**Finding the biaxial strain in the (0001) plane that gives GaAlSb2 (R3m) a chosen volume per atom**

The aim here is a volume per atom of 26.652 Å³ for GaAlSb2 (R3m), to within 0.060 Å³, by adjusting the biaxial strain in the (0001) plane. Each trial is a calculation with PET-OMAD-S+D3(BJ) in UPET 0.3.1. The calculations can only be carried out at a fixed set of settings, namely -3, -2, -1 and 0 %.

At 0 %, the starting point, the result is 27.855 Å³. It is known that stretching a crystal usually gives it more volume. Because the result obtained so far is too high, the next run uses −2 %, and it yields 27.069 Å³. Following a straight line through the latest two runs leads to roughly −3.1 %. At −3 %, the closest setting, the value is 26.693 Å³. This result is within the tolerance, which brings the search to an end.

The table below lists every run described above, in the order in which it was carried out.

```
strain (%)  volume per atom (Å³)
0                         27.855
−2                        27.069
−3                        26.693
```